**Adjusting the biaxial strain in the (001) plane to set the density of TaAlO4 (I-4m2)**

In this section, the biaxial strain in the (001) plane was sought at which the density of TaAlO4 (I-4m2) reached 6.522 g/cm³ to within 0.008 g/cm³. The runs were made with PBE in CP2K 2026.2. No settings other than -3, -2, -1 and 0 % could be used for the runs.

A first run was made at 0 %. It gave 6.472 g/cm³. So far the result had been too low. It is known that stretching a crystal usually lowers its density. The search therefore moved to -2 %, and this gave 6.579 g/cm³. A linear estimate from the last two runs placed the target near -0.9 %. The run was made at the nearest available setting, -1 %, and gave 6.527 g/cm³. It fell within the tolerance, so the search stopped at this point.